### Adjusting biaxial strain in the (111) plane to reach a target density for PbSe (rock salt)

The question is which biaxial strain in the (111) plane brings the density of PbSe (rock salt) to 8.05 g/cm³, within 0.01 g/cm³. It is answered by PET-MAD-S 1.6 calculations carried out with UPET 0.3.1. Runs are available at -1.5, -1, -0.5 and 0 % and at no intermediate or further settings.

At 0 %, the first calculation gives 8.03 g/cm³. The result so far is too low. Since stretching a crystal usually lowers its density, the next run used -1 %, which gave 8.09 g/cm³. A linear estimate from the last two results gives about -0.33 %. The closest setting that can be used is -0.5 %, and it gives 8.06 g/cm³. This is within the tolerance, so the search ends after three runs.